The question here is at which biaxial strain in the (0001) plane the in-plane stress of Cu5Au3Sb8 (P-3m1) comes to 2.8 GPa, to within 0.3 GPa. Calculations with PBEsol in VASP are used to find it. For this question, results are available only for -2, -1, +1 and +2 %.

We start with -2 % and obtain -2.9 GPa. The result is too low. Physics helps with the next choice here: more stretching needs more tensile stress. Following this, we move to -1 %, which gives -1.5 GPa. By a linear estimate through the last two runs, the target lies near +2.1 %. The run at +2 %, the nearest available setting, gives 3.0 GPa. With this, the target of 2.8 GPa is met within the tolerance, and we stop.